**Screening crystals of space group P4mm by transverse speed of sound**

Which crystal, of 13 crystals of space group P4mm, reaches a transverse speed of sound of 2.5 km/s, within 0.1 km/s? Candidates are calculated singly with PET-MAD-S 1.6 in UPET. Earlier calculations give the volume per atom of each candidate:

| candidate | volume per atom (Å³) |
|---|---|
| K2Na2PBr | 30.8 |
| YSc2InN4 | 12.6 |
| ReMoO6 | 13.5 |
| WMoSi2Ge2 | 14.1 |
| BaSrZn2N2F2 | 15.2 |
| K2Mg2SbP | 28.2 |
| TiMoGe2 | 15.5 |
| NbPtIrRu | 15.2 |
| CsSrBrCl2 | 38.9 |
| TiNbPtRu | 15.6 |
| Nb2Ge2BiSb | 19.8 |
| Zr2Ge2PCl | 18.4 |
| Ba2VSbN4 | 16.8 |

In earlier results for crystals of space group P4mm, volume per atom and transverse speed of sound mostly move in opposite directions. A candidate with a larger volume per atom is therefore expected to have a lower transverse speed of sound. The first candidate is Nb2Ge2BiSb, with a transverse speed of sound of 2.9 km/s. Above the target. K2Mg2SbP has a larger volume per atom, 28.2 Å³, and gives 2.7 km/s. The last two results, joined by a straight line, reach the target at a volume per atom of about 36.6 Å³. Of those left, CsSrBrCl2 (38.9 Å³) is closest. It gives 1.6 km/s. Linear estimate: a volume per atom of about 30.1 Å³. Nearest remaining candidate: K2Na2PBr, at 30.8 Å³. Result: 2.0 km/s. The search stops here. Judging by the results and the rule that guided the search, a crystal with 2.5 km/s should have a volume per atom from 28.2 Å³ to 30.8 Å³. No candidate still untried has a volume per atom in that window. The closest was K2Mg2SbP, with 2.7 km/s.